### The density of AlCuCl4 (P2/m) as a function of the strain along [100] under uniaxial stress

To determine the strain along [100] under uniaxial stress at which AlCuCl4 (P2/m) attains a density of 3.172 g/cm³, within 0.007 g/cm³, a series of PET-OMat-S+D3(BJ) calculations was carried out in UPET 0.3.1. Only the settings -2.4, -1.2, 0, +1.2 and +2.4 % can be examined, as the runs are restricted to these values.

A first run at +2.4 % produces 3.064 g/cm³. It is known that stretching a crystal usually lowers its density. As the result so far was too low, the search continued with 0 %, yielding 3.129 g/cm³. Drawing a straight line through the last two points suggests a setting of about −1.6 %. The calculation at −1.2 %, the nearest possible value, gives 3.160 g/cm³. A further step in the same direction, to −2.4 %, yields 3.194 g/cm³. Between −2.4 % and −1.2 %, two adjacent settings among those available, the result passes through the target of 3.172 g/cm³ without either one falling within the tolerance. Of these, −1.2 % is closer, at 3.160 g/cm³, and linear interpolation suggests the target would be met at about −1.6 %.